### CaZnCdS3 (P3m1): setting the in-plane stress by biaxial strain in the (0001) plane

The question is which biaxial strain in the (0001) plane brings the in-plane stress of CaZnCdS3 (P3m1) to 1.70 GPa, within 0.20 GPa. Calculations with vdW-DF-C09 in SIESTA 5.4.2 answer it. The set of possible settings is limited to -2, -1, +1 and +2 %.

The search starts at +1 %. The result is 0.84 GPa. The value so far is too low. It is known that more stretching needs more tensile stress. This points to +2 %. The run there gave 1.59 GPa. This meets the target of 1.70 GPa within the tolerance. The search stops after two runs.